To find a crystal with a formation energy of −1.7825 eV/atom within 0.0800 eV/atom among 14 crystals of space group I-42m, candidates are calculated one after another with MACE-MPA-0 in MACE 0.3.16. The table below lists the mean nearest-neighbour distance of every candidate, taken from earlier calculations.

```
candidate   mean nearest-neighbour distance (Å)
RbLaSn2O6                                 2.204
Au2HgSiSe4                                2.460
NiCu2SnS4                                 2.270
FeCu2SnS4                                 2.324
TiCu4S4                                   2.324
CsLaSn2O6                                 2.233
Zr2HfTaO8                                 2.035
KLaRu2O6                                  2.118
Li2ZnSnS4                                 2.403
KLaSn2O6                                  2.187
Cu3BiS4                                   2.337
Cu3BiTe4                                  2.636
Zn2GaAgTe4                                2.696
NaLaPb2O6                                 2.256
```

Earlier results for crystals of space group I-42m show that those with a larger mean nearest-neighbour distance mostly have a higher formation energy, and this guides the choice of candidates.

Calculation starts with Zr2HfTaO8, whose formation energy comes out at −3.3570 eV/atom.

This is too low, so a crystal with a larger mean nearest-neighbour distance is next: TiCu4S4, with 2.324 Å. It gives −0.6146 eV/atom.

A straight line through the last two results puts the target at a mean nearest-neighbour distance of about 2.201 Å. Of the remaining candidates, RbLaSn2O6 comes nearest with 2.204 Å and gives −2.1939 eV/atom.

From a linear estimate, the target should correspond to a mean nearest-neighbour distance of about 2.235 Å. Next is CsLaSn2O6, whose mean nearest-neighbour distance of 2.233 Å is nearest to that, giving −2.1032 eV/atom.

The value is too low, which points to a larger mean nearest-neighbour distance. The next candidate, NiCu2SnS4 at 2.270 Å, gives −0.3267 eV/atom.

A value that is too high calls for a smaller mean nearest-neighbour distance, so NaLaPb2O6, whose mean nearest-neighbour distance is 2.256 Å, is calculated next, giving −1.7092 eV/atom.

This crystal is the one sought, which ends the search after six runs.